The question is at which share of Sn replaced by Na the distance to the site's neighbours of SnO2 (rutile) reaches 2.06 Å, to within 0.01 Å. Calculations with the unnamed plane-wave code at the r2SCAN+D3(BJ) level are used to answer it. Calculations are, however, available only at 0, 6.25, 12.5 and 25 %, so the answer must be drawn from these settings alone.

The first run, at 12.5 %, gives 2.23 Å. The result lies above the target, but one run cannot indicate the direction to move. A second run at 25 % gives 2.26 Å. The change moved the value away from the target, and 6.25 %, on the opposite side, is tried next. This yields 2.20 Å. The change was in the right sense but too small, and 0 %, beyond the last setting, is tried next. This yields 2.06 Å. As this is within the tolerance of the target, the search is complete, having required four runs in all.